Task: find the strain along [100] under uniaxial stress at which the density of Ba3Ti2TaO9 (P4/mmm) reaches 6.90 g/cm³, within 0.01 g/cm³. Calculations with SevenNet-l3i5 in SevenNet. Runs are available only at -4.5, -3, -1.5 and 0 %.

Initial setting 0 %, result 6.78 g/cm³. The result is too low, and stretching a crystal usually lowers its density. That points to -1.5 %, which was run next and gives 6.82 g/cm³. A line through the last two results gives about -4.5 %. Nearest setting is -4.5 %, result 6.90 g/cm³. The result is close enough to 6.90 g/cm³. Search ends.